Among 8 single layers, find one with an effective hole mass of 0.814 mₑ to within 0.030 mₑ. Each candidate needs its own PBEsol calculation in CP2K.

Below is the minimum direct gap for each candidate. These values come from earlier calculations.

| candidate | minimum direct gap (eV) |
|---|---|
| InTe | 1.6 |
| HgCl2 | 2.5 |
| BiSbSe3 | 1.1 |
| BiSbS3 | 1.2 |
| GaSe | 2.1 |
| Sn2AsPCl2 | 1.5 |
| WMoSe4 | 1.5 |
| Pt2SnTe3SeS2 | 1.2 |

Earlier work on single layers helps here. In those crystals, the effective hole mass mostly rises as the minimum direct gap rises. So we pick candidates accordingly.

First up is Sn2AsPCl2, with a result of 0.210 mₑ. The value falls short. We choose InTe next, since its minimum direct gap, 1.6 eV, is larger. It gives 0.824 mₑ. So this crystal is the one sought. We stop here.